The question addressed is at which biaxial strain in the (100) plane the density of TiCoNi2Ge4 (Pm) comes to 7.17 g/cm³, within 0.01 g/cm³. It is answered with PBE calculations in CP2K 2026.2. Calculations can be carried out at 0, +1, +2 and +3 % and at no other settings.

A value of 7.22 g/cm³ results from the initial run at 0 %. The value obtained so far is too high. Since stretching a crystal usually lowers its density, +1 % was run next, and 7.17 g/cm³ was obtained. The result is close enough to 7.17 g/cm³, so the search is ended. In total, two runs were made.